## A hunt through crystals that contain caesium for a given formation energy

There are 15 crystals that contain caesium to choose from. We want one with a formation energy of -1.6420 eV/atom, give or take 0.0900 eV/atom. Each candidate is calculated in turn with PBEsol in VASP 6.6.1.

One property is known from the start: the mean atomic mass. The table lists it for every candidate.

| candidate | mean atomic mass (u) |
|---|---|
| Cs5RbAu2Ge8 (Pm) | 107.8 |
| CsRbMg2F6 (P4/mmm) | 38.1 |
| CsLuCdS3 (Cmcm) | 86.1 |
| CsLiH2O2 (Pm) | 29.0 |
| Cs2LiAgCl4 (P4mm) | 65.3 |
| CsCuI3 (P6_3/mmc) | 115.4 |
| Cs2AgAsCl6 (P4/mmm) | 66.1 |
| CsScCl4 (R-3m) | 53.3 |
| Cs4As3Cl3 (Cm) | 86.3 |
| CsTiCl3 (cubic perovskite) | 57.4 |
| Cs4TiSe4 (P-43m) | 99.5 |
| CsSeCN (Pnma) | 59.5 |
| CsMg2TlCl6 (P-6m2) | 59.9 |
| Cs2NaFeF6 (Fm-3m) | 45.9 |
| Cs2Pb2I3Cl3 (Pmmm) | 116.7 |

For crystals that contain caesium, earlier results point one way. When the mean atomic mass is higher, the formation energy is mostly higher too. That helps decide which candidate to try.

The first candidate is Cs2NaFeF6. Its formation energy comes out at -2.6211 eV/atom. Too low. CsLuCdS3 has a higher mean atomic mass, namely 86.1 u, so it comes next. It gives -1.4248 eV/atom. To bring the value down, we need a lower mean atomic mass. Cs2LiAgCl4 has 65.3 u and gives -1.5998 eV/atom. That is close enough to -1.6420 eV/atom. The search among the crystals ends here.